**Biaxial strain in the (001) plane and the band gap of ZnCr2S4 (spinel)**

We seek the biaxial strain in the (001) plane that brings the band gap of ZnCr2S4 (spinel) to 0.336 eV, within 0.006 eV, using PBE calculations in CP2K 2026.2. Only the settings -2.4, -1.6, -0.8 and 0 % are available for calculation.

At 0 %, the first run gives 0.374 eV.

Since the first run already sat at an end of the range and came out too high, every remaining candidate lies on one side of it. Next: -1.6 %. Result: 0.300 eV.

A straight line through the last two runs reaches the target at about -0.82 %. The nearest available setting is -0.8 %, which gives 0.337 eV.

The target is 0.336 eV, and this result is within the tolerance. Total: three runs.